Calculations with MACE-MPA-0 in MACE, made for one candidate at a time, are used to identify which of 10 films that contain cadmium has a surface energy of 1.031 J/m², within 0.030 J/m². Values of the mean nearest-neighbour distance, taken from earlier calculations, are shown for every candidate in the table.

| candidate | crystal structure | film | mean nearest-neighbour distance (Å) |
|---|---|---|---|
| Cd2As2O7(110) | C2/m | 5.5 Å | 1.820 |
| CdO(001) | rock salt | 7.1 Å | 2.377 |
| MgCdO2(10-10) | R-3m | 5.4 Å | 2.016 |
| MgCd2Te3(11-20) | P3m1 | 9.3 Å | 2.798 |
| MgCd3O4(010) | Amm2 | 13.0 Å | 2.081 |
| CdBiS2Br(110) | C2/m | 7.8 Å | 2.599 |
| ZnCdHg2S4(010) | Cm | 4.1 Å | 2.400 |
| CdGeN2(11-20) | P3m1 | 8.2 Å | 1.936 |
| ZnCd2SeS2(11-20) | P3m1 | 4.1 Å | 2.416 |
| ZnCdHgS3(11-20) | P3m1 | 4.0 Å | 2.397 |

Guided by earlier results for films that contain cadmium, in which a larger mean nearest-neighbour distance mostly came with a lower surface energy, the search picks its candidates accordingly.

Calculation begins with CdO(001), which gives 0.526 J/m². The value is below the target. Moving to a smaller mean nearest-neighbour distance, the search turns to MgCdO2(10-10) (2.016 Å), which gives 1.374 J/m². According to a linear estimate from the last two results, the target corresponds to a mean nearest-neighbour distance of about 2.162 Å. The nearest remaining candidate is MgCd3O4(010), at 2.081 Å, which yields 0.720 J/m². The search ended without a match. Based on the results gathered and the rule that guided the search, the wanted crystal was expected to have a mean nearest-neighbour distance between 2.016 Å and 2.081 Å, yet none of the untried candidates fell within that range. The closest result was that of MgCd3O4(010), at 0.720 J/m².